We searched for the share of Bi replaced by Sb that gave YBi (rock salt) a Debye temperature of 247.4 K, within 3.0 K. The calculations used MACE-MPA-0 in MACE. The available settings were 0, 25, 50, 75 and 100 %. No others could be used.

First we tried 0 %. That gave 206.8 K. The first run had used the setting at one end of the range. Its result was too low. Only settings on one side were left. The next was 50 %. It gave 231.4 K.

A linear estimate put the target at about 83 %. The next run used 75 %, the nearest setting. Result: 245.7 K. The result was close enough to the target of 247.4 K. The search ended after three runs.